Find the biaxial strain in its plane that brings the mean nearest-neighbour distance of WMoSe4 (single layer) to 2.5648 Å within 0.0020 Å. Calculations use SevenNet-0 in SevenNet. The runs are restricted to -2.4, -1.2, 0, +1.2 and +2.4 %, and no other settings are available.

A first calculation at 0 % yields 2.5473 Å. At present the value is too low. It is known that stretching a crystal usually moves its atoms apart, so the search moves to +1.2 %. This gives 2.5562 Å. A straight line through the last two runs reaches the target at about +2.4 %. The nearest available setting is +2.4 %, which gives 2.5658 Å. The result agrees with the target of 2.5648 Å within the tolerance, so no further runs are needed.